Screening crystals of two elements by effective electron mass

The task is to find which of 8 crystals of two elements has an effective electron mass of 0.6 mₑ, within 0.1 mₑ. The effective electron mass is calculated with rSCAN in GPAW, one candidate at a time. The geometry of each crystal comes from an earlier relaxation with PBEsol, which is a different method from the one used here.

Earlier calculations give the minimum direct gap of every candidate. These values are collected in the following table.

```json
[
  {"candidate": "Y2O3 (P-3m1)", "minimum direct gap (eV)": 5.287},
  {"candidate": "GeO2 (P3_221)", "minimum direct gap (eV)": 4.132},
  {"candidate": "HfO2 (Pca2_1)", "minimum direct gap (eV)": 5.160},
  {"candidate": "Al2S3 (R-3c)", "minimum direct gap (eV)": 3.167},
  {"candidate": "Al2O3 (R-3c)", "minimum direct gap (eV)": 7.011},
  {"candidate": "BaCl2 (Pnma)", "minimum direct gap (eV)": 5.495},
  {"candidate": "In2S3 (R-3c)", "minimum direct gap (eV)": 1.316},
  {"candidate": "Ga2S3 (R-3c)", "minimum direct gap (eV)": 1.303}
]
```

The choice is guided by what earlier results show for crystals of two elements: a larger minimum direct gap usually comes with a larger effective electron mass. For Ga2S3, the first candidate, the calculation gives an effective electron mass of 0.1 mₑ. The value falls short, so we pick Al2S3, whose minimum direct gap is larger at 3.167 eV. It yields 0.5 mₑ. The result meets the target of 0.6 mₑ within the tolerance, and this crystal is the one sought.